### Finding the pressure that gives LaNb2AgO7 (I-4m2) a chosen mean nearest-neighbour distance

For LaNb2AgO7 (I-4m2), we need the pressure at which its mean nearest-neighbour distance comes to 1.994 Å within 0.002 Å. We find it with PBEsol runs in the unnamed plane-wave code. We can run at 0, 2.5, 5, 7.5 and 10 GPa only.

The first run, at 0 GPa, gives 2.027 Å. So far the result is too high. Given that pressure usually brings the atoms closer together, 5 GPa is the natural next step, and it gives 2.009 Å.

Drawing a straight line through the last two points puts the target near 9.2 GPa. We run the closest available setting, 10 GPa, and get 1.994 Å. Target reached: 10 GPa gives 1.994 Å, using three runs in total.